Goal: among 8 point defects in crystals that contain scandium, find one whose defect formation energy is 1.82 eV within 0.10 eV. Method: rev-vdW-DF2 calculations in VASP 6.6.1, one candidate after another.

Earlier calculations give the maximum shift of a host atom of each candidate, as listed below.

```
candidate   crystal structure                                       defect  max. shift of a host atom (Å)
Sc2SnTe4                 R-3m                 Sn vacancy, cell of 27 atoms                            0.1
Sc2GaAuTe5               P3m1            Au interstitial, cell of 37 atoms                            2.1
ScGe2SbTe5               P3m1          Sc-on-Sb antisite, cell of 36 atoms                            0.3
ScGeSbSe4                 R3m  Se vacancy (next to 3 Ge), cell of 27 atoms                            0.1
Sc2Ge2Te5               P-3m1          Te-on-Ge antisite, cell of 36 atoms                            0.2
ScAlCl6                    R3          Al-on-Sc antisite, cell of 32 atoms                            0.2
ScB7N8                     Cm    N vacancy (site 7 of 8), cell of 47 atoms                            0.1
Sc2MnGeTe5               P3m1                 Mn vacancy, cell of 35 atoms                            0.3
```

For point defects in crystals that contain scandium, earlier results give a useful rule: when the maximum shift of a host atom is larger, the defect formation energy is mostly lower. The choice below follows this rule.

We start with the Se vacancy in ScGeSbSe4, which gives 2.41 eV. To lower the result, we choose a larger maximum shift of a host atom. The candidate the Te-on-Ge antisite in Sc2Ge2Te5 (0.2 Å) gives 1.75 eV. This result is within the tolerance, so this is the crystal being sought.